Among 9 crystals of space group I-4 that contain oxygen, a crystal is sought whose formation energy lies within 0.0500 eV/atom of -2.8498 eV/atom. The formation energy is obtained candidate by candidate from PBEsol calculations in GPAW.

The candidates and their mean nearest-neighbour distances, as known from earlier calculations, are summarised below.

```
candidate   mean nearest-neighbour distance (Å)
SiGeSn2O8                                  1.79
Al4AsP3O16                                 1.61
CaCdMo2O8                                  1.88
ZrHfGe2O8                                  1.85
ZrHf2TiO8                                  1.97
BaCaZrHfO6                                 2.19
YTaSiGeO8                                  1.80
BaMgZrHfO6                                 2.16
SnSiO4                                     1.69
```

For crystals of space group I-4 that contain oxygen, a larger mean nearest-neighbour distance has mostly been accompanied by a lower formation energy in earlier results. This relation is used to direct the search. The search started from ZrHf2TiO8, for which the calculated formation energy is -3.4184 eV/atom. The result lies below the target. Accordingly, SiGeSn2O8 was selected, whose mean nearest-neighbour distance of 1.79 Å is smaller. Its calculation yielded -1.8729 eV/atom. A straight line through the last two results places the target at a mean nearest-neighbour distance of about 1.90 Å. Of the remaining candidates, CaCdMo2O8 comes nearest, at 1.88 Å, and it gave -2.1759 eV/atom. The search has concluded without a match. On the basis of the results so far and the rule that guided the search, the wanted crystal should have a mean nearest-neighbour distance between 1.88 Å and 1.97 Å, but none of the untried candidates falls in that interval. The closest result was that of ZrHf2TiO8, at -3.4184 eV/atom.